### A search among crystals that contain carbon for a target longitudinal speed of sound

The aim is to identify which of 11 crystals that contain carbon has a longitudinal speed of sound of 6.716 km/s, to within 0.100 km/s. The longitudinal speed of sound is calculated with PET-OMAD-S in UPET, one candidate at a time. For all candidates, the mean atomic mass is known in advance and is given below.

```
candidate           mean atomic mass (u)
TiNbC2 (P4/mmm)                       41
Si3Ge3SnC (Cm)                        54
ZrSi5C6 (R3)                          25
Ta2WCN2 (Amm2)                        98
Ti3GaC2 (P6_3/mmc)                    40
Zr2NbC2N (P-3m1)                      52
ZrHf2C3 (P-3m1)                       81
WSiC2 (P3m1)                          59
AlMo3C2 (P6_3/mmc)                    56
HfSi2C3 (Cmc2_1)                      45
Si8GeC7 (Pm)                          24
```

In selecting candidates, use is made of the observation, based on earlier results for crystals that contain carbon, that a higher mean atomic mass is mostly associated with a lower longitudinal speed of sound. The first candidate is Si8GeC7, with a longitudinal speed of sound of 10.350 km/s. Since the result exceeds the target, the next candidate is chosen with a higher mean atomic mass. This is ZrHf2C3, with a mean atomic mass of 81 u, and its calculation yields 6.310 km/s. To raise the result, a candidate with a lower mean atomic mass is selected, namely WSiC2 (59 u). It yields 6.144 km/s. The result for WSiC2 moved away from the target, contrary to the rule of thumb, which shows that the mean atomic mass is not the only factor. Since the result falls short of the target, the next candidate is chosen with a lower mean atomic mass. This is Zr2NbC2N, with a mean atomic mass of 52 u, and its calculation yields 7.795 km/s. A straight line through the last two results places the target at a mean atomic mass of about 57 u. Of the remaining candidates, AlMo3C2 comes nearest, with 56 u, and it gives 6.711 km/s. The deviation from the target lies within the tolerance. This crystal is accordingly the one sought, found after five runs.